Searching over the biaxial strain in the (0001) plane for a wanted minimum direct gap in GaAlN2 (P3m1)

The question is at what biaxial strain in the (0001) plane the minimum direct gap of GaAlN2 (P3m1) equals 4.194 eV, give or take 0.008 eV. Each run is a GLLB-SC calculation in GPAW. Before the calculations, each structure was relaxed with r2SCAN. The choice is limited to -1.6, -0.8, 0, +0.8 and +1.6 %. Settings in between can't be run.

Run one is at −1.6 % and yields 4.234 eV. Too high on the first run, at the edge of the range. Only one direction is left to search. With −0.8 %, the result is 4.221 eV. A straight line through the last two runs reaches the target at about +0.86 %. The nearest available setting is +0.8 %, which gives 4.143 eV. Drawing a straight line through the last two results gives roughly −0.25 %. The nearest setting we can use is 0 %, and it gives 4.190 eV. That matches 4.194 eV within the tolerance, so no more runs are needed.

Every calculation mentioned above appears below, in running order.

| strain (%) | minimum direct gap (eV) |
|---|---|
| −1.6 | 4.234 |
| −0.8 | 4.221 |
| 0.8 | 4.143 |
| 0 | 4.190 |